### Tuning the lattice parameter c of SnPbB12 (P4/mmm) by pressure

For SnPbB12 (P4/mmm), the pressure is sought that gives a lattice parameter c of 8.37 Å, with a tolerance of 0.01 Å. All runs use PBE in GPAW. No setting other than 0, 3, 6 and 12 GPa can be used in the runs.

An initial run at 6 GPa returns 8.32 Å. The current result is too low. It is known that pressure usually shortens the lattice parameters, so the search moves to 0 GPa, where the value is 8.42 Å. A straight line through the last two runs reaches the target at about 3.0 GPa. The nearest available setting is 3 GPa, which gives 8.37 Å. This meets the target of 8.37 Å: at 3 GPa the result is 8.37 Å, after three runs in all.